**Crystals of space group P-6m2 that contain tin screened for a target maximum zone-centre phonon frequency without LO shift**

Calculations with MACE-MPA-0 in MACE are used to search 14 crystals of space group P-6m2 that contain tin. The target is a maximum zone-centre phonon frequency without LO shift of 223.4 cm⁻¹, with a tolerance of 20.0 cm⁻¹. One candidate is calculated at a time. We already know the mean atomic mass of all candidates. It is listed below.

\begin{tabular}{lr}
\hline
candidate & mean atomic mass (u) \\
\hline
Fe2SnPb & 109 \\
V3Cu3Sn2 & 73 \\
Pd4GeSn & 103 \\
MoSnBr2N2 & 67 \\
Ti12TlCd2Sn & 70 \\
BaSrSn2S6 & 65 \\
BaNa2SnO4 & 46 \\
Cu3Au3Sn2 & 127 \\
In3Pd8Sn & 110 \\
Ta3Mn3Sn2 & 118 \\
InNiSn2 & 103 \\
Au2PdSn & 155 \\
Na2SrSnO4 & 40 \\
Cu3Pd3Sn2 & 93 \\
\hline
\end{tabular}

Earlier results suggest a rule that holds for crystals of space group P-6m2 that contain tin. Where the mean atomic mass is higher, the maximum zone-centre phonon frequency without LO shift is mostly lower. We follow this rule in choosing candidates.

The search starts with Fe2SnPb, which gives 201.1 cm⁻¹. The result lies below the target. We therefore turn to a crystal with a lower mean atomic mass: Pd4GeSn, at 103 u. Its value is 210.4 cm⁻¹. With this result the target is met. The search ends here.